The task is to find the biaxial strain in the (0001) plane at which ZrHf (WC type) has a volume per atom of 23.45 Å³, to within 0.04 Å³. The calculations use PBE in CP2K. Our choice is restricted to 0, +1, +2 and +3 %, because these are the only settings at which a run can be done.

Our first calculation is at 0 %. It gives 23.17 Å³. At this point the value is too low. Recall that stretching a crystal usually gives it more volume. Following this, we move to +1 %, which gives 23.47 Å³. This matches the target of 23.45 Å³ within the tolerance, so the search stops after two runs.